This search looks for the share of P replaced by As that brings the mean nearest-neighbour distance of AlIn3SbP3 (Amm2) to 2.498 Å within 0.004 Å. All runs use r2SCAN in VASP 6.6.1. The available settings were limited to 0, 33.3, 66.7, 83.3 and 100 %.

A first run is made at 66.7 % and gives 2.536 Å. The result lies above the target. To find out which way to move, the next run is made at 100 %, which gives 2.577 Å. Drawing a straight line through the last two results puts the target at about 36 %. Of the available settings, 33.3 % is nearest, and it gives 2.512 Å. The last step went the right way but not far enough, so the next run is at 0 %, further on. It gives 2.498 Å. With this value inside the tolerance, the search stops after four runs.